This search uses PBE in GPAW to calculate the effective hole mass of 13 crystals that contain scandium, one at a time, until one comes to 0.9 mₑ within 0.1 mₑ.

The table below shows each candidate's minimum direct gap, as found in earlier calculations.

| candidate | structure | minimum direct gap (eV) |
|---|---|---|
| YScO3 | P2/m | 4.0 |
| ScInSe3 | Cm | 0.6 |
| ScNbO4 | Cmmm | 2.2 |
| LuScB2O6 | R-3 | 4.4 |
| KScTi2O6 | P4/mmm | 1.9 |
| Y2ScInN4 | Cm | 1.4 |
| ScAlO3 | R-3 | 4.5 |
| LuMgScO4 | I4mm | 3.1 |
| Y3Sc2InN6 | P3m1 | 1.1 |
| ScCuS2 | I-42d | 1.4 |
| Sc2Al3In3N8 | Cmm2 | 1.6 |
| NaScHf2O6 | I-42m | 3.2 |
| ScTaO4 | P-4m2 | 2.9 |

The choice is guided by a trend seen earlier for crystals that contain scandium: those with a larger minimum direct gap tend to have a larger effective hole mass.

The first candidate is KScTi2O6, with an effective hole mass of 1.2 mₑ. Above target. Next is Y3Sc2InN6, chosen for its smaller minimum direct gap (1.1 eV), and it gives 0.4 mₑ. By a straight line through the two latest points, the target corresponds to a minimum direct gap of about 1.6 eV. We pick Sc2Al3In3N8, at 1.6 eV, and get 0.8 mₑ. This crystal fits the target, and the search ends here.